The aim was to find the biaxial strain in the (0001) plane at which the density of IrRu3 (P3m1) reached 15.8 g/cm³, within 0.1 g/cm³. This was done with PBEsol calculations in VASP 6.6.1. Only the settings -3.6, -2.4, -1.2 and 0 % were available for the runs.

At −3.6 %, the first run gave 16.1 g/cm³. The value so far was too high. Since stretching a crystal usually lowers its density, the next run used −1.2 %, which gave 15.5 g/cm³. Drawing a straight line through the last two results placed the target near −2.4 %. The closest setting available was −2.4 %, and it gave 15.8 g/cm³. This was within the tolerance, and the search ended there.